### Selection of crystals of space group R3 with a given band gap

Among 13 crystals of space group R3, a crystal with a band gap within 0.20 eV of 3.74 eV is sought. Each candidate is calculated in turn with SCAN, using GPAW. All calculations start from structures relaxed with r2SCAN.

The following table lists the mean atomic mass of each candidate, which is already available.

\begin{tabular}{lr}
\hline
candidate & mean atomic mass (u) \\
\hline
ZnCdSi2O6 & 33.00 \\
Ge7Te6Se & 96.64 \\
ZnCdGe2O6 & 41.90 \\
Co4Si3Ge & 49.08 \\
Si5Sn3 & 62.07 \\
Ge5Sn3 & 89.91 \\
Y3AlO6 & 38.97 \\
Sc3GaO6 & 30.06 \\
Y2AlInO6 & 41.56 \\
ZnCdSn2O6 & 51.12 \\
Ge4P5N3 & 40.62 \\
AlIn3O6 & 46.74 \\
NaLiNb2O6 & 31.17 \\
\hline
\end{tabular}

Earlier results for crystals of space group R3 show that those with a higher mean atomic mass mostly have a smaller band gap. This trend guides the choice of candidates.

The search begins with Ge7Te6Se. Its band gap is 0.54 eV. The value is too low, so we turn to Si5Sn3, whose mean atomic mass is lower at 62.07 u. Its result is 0.00 eV. Contrary to the rule of thumb, Si5Sn3 lies further from the target. The mean atomic mass alone does not decide the result, and the search goes on. Being below the target, this calls for a lower mean atomic mass. NaLiNb2O6, at 31.17 u, gives 3.80 eV. The crystal matches the target value 3.74 eV within the tolerance, which ends the search.